Setting the surface energy of NaBiS2 (R-3m) through the thickness of a film with (11-20) faces

The aim is to find the thickness of a film with (11-20) faces at which NaBiS2 (R-3m) has a surface energy of 0.37 J/m², to within 0.01 J/m². Calculations use MACE-MPA-0 in MACE. Only the settings 4, 8, 12 and 16.1 Å can be used.

A first calculation at 12 Å yields 0.40 J/m². The value is above the target. To find the direction, we run at 16.1 Å and get 0.42 J/m². The last step went the wrong way. The next run is at 8 Å, on the other side. It gives 0.36 J/m². The result meets the target of 0.37 J/m² within the tolerance. The search ends after three runs.